### A screen of crystals of space group P3m1 by band gap

We looked for a crystal among 12 crystals of space group P3m1 whose band gap is 0.746 eV, with a tolerance of 0.070 eV. Each candidate was calculated in turn with MS2 in GPAW. We did not relax the structures in this step. They had already been relaxed with r2SCAN.

To guide the search, the table shows the known mean atomic mass of each candidate.

| candidate | mean atomic mass (u) |
|---|---|
| AlGaBN3 | 25 |
| Hg4Se3S | 134 |
| Al5InN6 | 28 |
| AlInAsP | 62 |
| Zn4Se3S | 66 |
| MgHgSe2 | 96 |
| GaBP2 | 36 |
| Al2GaAs3 | 58 |
| GaB2PN2 | 25 |
| Cd4Se3S | 90 |
| Ge3Sn | 84 |
| Al2Ga4As3N3 | 50 |

Our choice was guided by earlier results for crystals of space group P3m1, where those with a higher mean atomic mass mostly have a smaller band gap. First we calculated Al2Ga4As3N3: 0.000 eV. This is too low, so next we tried a crystal with a lower mean atomic mass: AlGaBN3, whose mean atomic mass is 25 u. It gives 3.182 eV. The linear estimate from the last two results is a mean atomic mass of about 44 u. We chose GaBP2, the nearest of those left at 36 u, and got 0.773 eV. So this is the crystal we were looking for.